The target is a mean nearest-neighbour distance of 2.5554 Å for ZrMn2 (P6_3/mmc), within 0.0010 Å. We calculate with PBEsol in Quantum ESPRESSO 7.5 to locate the share of Zr replaced by Hf that gives it. Runs are available at 0, 25, 50, 75 and 100 % and at no other setting.

Our first run uses 100 % and returns 2.5322 Å. The opening run at the edge of the range returns a value below the target. That leaves settings on one side only, and 75 % comes next, with a result of 2.5374 Å. The step helps but not enough. A run further on, at 25 %, returns 2.5488 Å. The last step goes the right way but not far enough, so we continue to 0 %. It gives 2.5550 Å. With this the search reaches 2.5554 Å within the tolerance and stops.